**Finding the pressure that gives CdTe (wurtzite) a chosen minimum direct gap**

The question now is at which pressure the minimum direct gap of CdTe (wurtzite) reaches 1.913 eV, to within 0.007 eV. I answer it with mBJ calculations in VASP. These values rest on structures that had already been relaxed, using PBEsol rather than the present method. I can only run the calculation at 0, 0.5, 1, 1.5 and 2 GPa, so I will restrict the search to these settings.

At 1.5 GPa I obtain 1.944 eV. The result lies above the target, and a second run is needed to find the direction. At 0.5 GPa it comes out at 1.878 eV. A linear estimate based on the last two runs points to about 1.03 GPa. At 1 GPa, the nearest available setting, the result is 1.912 eV. This is near enough to 1.913 eV, and the search is finished.